The task is set for Si (diamond). At which thickness of a hydrogen-capped film with (111) faces does its minimum direct gap come to 1.58 eV, within 0.01 eV? Calculations with PBEsol in Quantum ESPRESSO are used to answer this. Only the settings 9.4, 12.6, 15.7 and 18.8 Å are available for runs.

First, 12.6 Å is tried. It gives 1.67 eV.

Too high a value is obtained. One run does not show the direction. A second run is therefore made at 18.8 Å, with 1.58 eV.

With this, the tolerance is met after two runs. No further runs are made.